Out of 12 crystals of three elements, we look for a crystal whose transverse speed of sound comes to 2.909 km/s, allowing 0.080 km/s. Its transverse speed of sound is computed candidate by candidate with PBEsol in VASP. Each candidate's mean nearest-neighbour distance is available from earlier calculations, and the table that follows sets these values side by side.

| candidate | structure | mean nearest-neighbour distance (Å) |
|---|---|---|
| MgFe3O4 | Pm-3m | 2.12 |
| Hg4Te3S | P-43m | 2.68 |
| Al3Ru3W2 | P-6m2 | 2.66 |
| BaMg2Tl | Heusler | 3.30 |
| RbNaBr2 | P4/mmm | 3.25 |
| ZnTeO4 | F-43m | 1.83 |
| Mg2AsP7 | P1 | 2.28 |
| ZnSiO3 | Pnma | 1.84 |
| ZnSn3Te4 | Pm-3m | 3.07 |
| NaO3F | P2_13 | 1.78 |
| Y3InO | Pm-3m | 2.55 |
| Si5GeSn2 | Amm2 | 2.42 |

Earlier results for crystals of three elements show that those with a larger mean nearest-neighbour distance mostly have a lower transverse speed of sound. This trend guides the choice of which candidate to try next.

We start with Al3Ru3W2, for which the calculation gives 2.579 km/s.

Since the value lies below the target, we turn to a crystal with a smaller mean nearest-neighbour distance, namely Y3InO with 2.55 Å, and obtain 2.904 km/s.

This crystal is therefore the one the search was looking for.